Picking a crystal by its mean nearest-neighbour distance from crystals of space group R3m that contain phosphorus

Our task is to find, among 10 crystals of space group R3m that contain phosphorus, a crystal whose mean nearest-neighbour distance is 2.506 Å, within 0.030 Å. We use PW91 in SIESTA 5.4.2 and calculate one candidate after another.

The table below lists the mean atomic mass of each candidate, which we already know.

\begin{tabular}{lr}
\hline
candidate & mean atomic mass (u) \\
\hline
GaInAsP & 72.61 \\
Al7Sb4P3 & 54.92 \\
BaHfPCl & 95.56 \\
AlBP2 & 24.93 \\
Ga3In2Sb4P & 95.68 \\
In5Sb4P & 109.21 \\
Al4Ga3As2P5 & 44.42 \\
B2PN & 16.65 \\
In5As2P3 & 81.69 \\
In7Sb4P3 & 98.84 \\
\hline
\end{tabular}

To choose well, we use what earlier results show for crystals of space group R3m that contain phosphorus, namely that a higher mean atomic mass mostly comes with a larger mean nearest-neighbour distance.

Our first candidate, BaHfPCl, gives 2.784 Å.

That is too high, so next we try a crystal with a lower mean atomic mass: GaInAsP, whose mean atomic mass is 72.61 u. It gives 2.521 Å.

That is the crystal we wanted. The search ends here.